Calculations with SevenNet-l3i5 in SevenNet 0.13.0 determine at which share of Fe replaced by Mg the density of FeO (rock salt) reaches 4.75 g/cm³ within 0.10 g/cm³. Runs exist for 0, 25, 50, 75 and 100 % and for no other setting.

A first run at 75 % gives 4.07 g/cm³.
The result is below the target. To find the direction, a second run is made at 25 %, which gives 5.28 g/cm³.
A linear estimate from the last two runs puts the target at about 47 %. The nearest setting available is 50 %, which gives 4.72 g/cm³.
The result matches the target of 4.75 g/cm³ within tolerance, and no further runs are needed.

Below, each run is listed in the order in which it was carried out.

| share replaced (%) | density (g/cm³) |
|---|---|
| 75 | 4.07 |
| 25 | 5.28 |
| 50 | 4.72 |